For Zr2SeS3 (single layer), the biaxial strain in its plane giving a minimum direct gap of 0.857 eV, with a tolerance of 0.006 eV, was searched for. The calculations were carried out at the GFN1-xTB level using tblite. Calculations can be performed only at the following settings: -0.8, 0, +0.8 and +1.6 %.

The first run, at 0 %, gave 0.820 eV. The first value lies below the target. To establish which way to proceed, a second run was carried out at +1.6 %. The result was 0.740 eV.

Drawing a straight line through the last two points yields about −0.74 % for the target. The next run was therefore performed at −0.8 %, giving 0.859 eV. This lies within the tolerance, and the search is ended.